# The density of AlGa3S6 (R3) as a function of share of Ga replaced by In

At which share of Ga replaced by In the density of AlGa3S6 (R3) reaches 3.985 g/cm³, within 0.030 g/cm³, is determined below by a series of PET-OMat-S+D3(BJ) calculations in UPET. The available runs are restricted to the settings 0, 33.3, 66.7 and 100 %.

The first run, at 66.7 %, gives 4.380 g/cm³. The value is too high, but one run alone does not indicate the direction of change, so a second run follows at 100 %, giving 4.514 g/cm³. Since the last step increased the distance to the target, the setting is changed to 33.3 %, on the opposite side. The result is 4.192 g/cm³. The last step moved in the right direction but not far enough. The next run, at 0 %, goes further and gives 3.991 g/cm³. The result agrees with the target of 3.985 g/cm³ within the tolerance, so no further run is needed.

The runs described above are listed below in the order in which they were performed.

```
share replaced (%)	density (g/cm³)
66.7	4.380
100	4.514
33.3	4.192
0	3.991
```